The search is for one of 14 crystals of space group C2 that contain oxygen with a minimum direct gap of 0.599 eV, give or take 0.100 eV. Each candidate is calculated in turn with PBEsol in VASP.

We can start from earlier results, which give the following values of mean nearest-neighbour distance for the candidates.

| candidate | mean nearest-neighbour distance (Å) |
|---|---|
| MgCdAs2O7 | 1.7847 |
| Si3SnO8 | 1.6513 |
| Si6GeSnO16 | 1.6420 |
| Cu5Ag3O4 | 1.8851 |
| MgGe3O7 | 1.7850 |
| In2Au2Se3O3 | 2.1846 |
| SnO2 | 1.9482 |
| Mg3Zn2HgO6 | 1.9951 |
| LuInSi2O7 | 1.7331 |
| CdSi2PbO7 | 1.7358 |
| TaNbAg2O6 | 1.9816 |
| BaTi2O5 | 1.9510 |
| Si3TeO8 | 1.6489 |
| Si2GeSnO8 | 1.6681 |

For crystals of space group C2 that contain oxygen, earlier results show that mean nearest-neighbour distance and minimum direct gap tend to move in opposite directions: a larger mean nearest-neighbour distance mostly means a smaller minimum direct gap. We use this to pick the next candidate.

First up is Si2GeSnO8, and its minimum direct gap is 3.376 eV.

The value lies above the target. A crystal with a larger mean nearest-neighbour distance should help, so Mg3Zn2HgO6 (1.9951 Å) is next, giving 0.937 eV.

That is too high, so the next pick has a larger mean nearest-neighbour distance: In2Au2Se3O3, at 2.1846 Å. It gives 0.612 eV.

With this result, the search is over: this is the crystal we wanted, found after three runs.